The objective was an effective electron mass of 0.255 mₑ, within 0.010 mₑ, from one of 8 crystals of space group R-3m. Candidates were calculated one after another in GPAW with TASK. The geometries used were taken from prior relaxations with r2SCAN. The table below records the band gap of each candidate, as obtained in earlier calculations.

| candidate | band gap (eV) |
|---|---|
| NaBiSe2 | 2.166 |
| CsLaS2 | 3.943 |
| MgGeN2 | 3.856 |
| MgHgO2 | 2.850 |
| CsBiTe2 | 1.846 |
| HfZnN2 | 2.368 |
| TlBiSe2 | 1.048 |
| MgGeO2 | 1.516 |

The candidates were ordered using a trend found in earlier results for crystals of space group R-3m: those with a larger band gap mostly had a larger effective electron mass.

The search started with CsBiTe2, which gave 0.215 mₑ.

The value was below the target. NaBiSe2 followed, with a larger band gap of 2.166 eV, and yielded 0.252 mₑ.

This crystal satisfied the criterion, and the search was closed.